### Which of the crystals of space group P2/m that contain nitrogen has the wanted formation energy

Among 8 crystals of space group P2/m that contain nitrogen, we look for one with a formation energy of −1.6411 eV/atom ± 0.0300 eV/atom. Candidates are calculated one by one with r2SCAN in VASP. Known mean nearest-neighbour distances of the candidates, from earlier calculations:

| candidate | mean nearest-neighbour distance (Å) |
|---|---|
| ZrHf5N6 | 2.24 |
| YScAlInN4 | 2.20 |
| ZrWMo2N4 | 2.18 |
| HfMo3N4 | 2.19 |
| Sc2AlIn3N6 | 2.21 |
| Ta6CN5 | 2.18 |
| ZrHfTiRuN4 | 2.19 |
| HfTiTa2N4 | 2.18 |

The choice uses a trend from earlier results for crystals of space group P2/m that contain nitrogen: where the mean nearest-neighbour distance is larger, the formation energy is mostly lower.

Starting with ZrWMo2N4, the calculation gives −0.7372 eV/atom.

Too high, so next a crystal with a larger mean nearest-neighbour distance: Sc2AlIn3N6, at 2.21 Å. It gives −0.8404 eV/atom.

The value exceeds the target, so the choice moves to a larger mean nearest-neighbour distance. ZrHf5N6 (2.24 Å) gives −1.9906 eV/atom.

After three runs, the search ends without a match. The results so far and the rule that guided the search put the wanted mean nearest-neighbour distance between 2.21 Å and 2.24 Å, but no untried candidate falls in that range. The closest result was that of ZrHf5N6, at −1.9906 eV/atom.